### Effect of pressure on the lattice parameter a of SnGeSiC (Pmm2)

The pressure at which SnGeSiC (Pmm2) attains a lattice parameter a of 3.1816 Å, within 0.0070 Å, is sought through calculations with PBE+D3 in CP2K. Results are available solely for 0, 4, 8 and 16 GPa.

Initially, at 0 GPa, the value is 3.2607 Å. The value so far is too high. Since pressure usually shortens the lattice parameters, the next run uses 4 GPa, which gives 3.2197 Å. A straight line through the last two runs reaches the target at about 7.7 GPa, and the nearest available setting, 8 GPa, gives 3.1822 Å. This is within the tolerance of the target, and the search ends.